Nb3Ir (Pm-3n): locating the biaxial strain in the (001) plane that yields a chosen in-plane stress

For Nb3Ir (Pm-3n), the biaxial strain in the (001) plane is sought at which the in-plane stress equals −5.1 GPa to within 1.0 GPa. The in-plane stress is calculated with PET-OMAD-S using UPET. The accessible settings are limited to -2.4, -1.2, +1.2 and +2.4 %, and the answer is therefore confined to these values.

The initial run at −2.4 % returned −10.6 GPa. The present result is too low, and because more stretching needs more tensile stress, the appropriate side of the range is clear. The next run, at −1.2 %, returned −4.9 GPa.

The result agrees with the target of −5.1 GPa within the tolerance, so no further runs are needed. The search took two runs. Interpolating between the runs, exactly −5.1 GPa would be reached at about −1.24 %.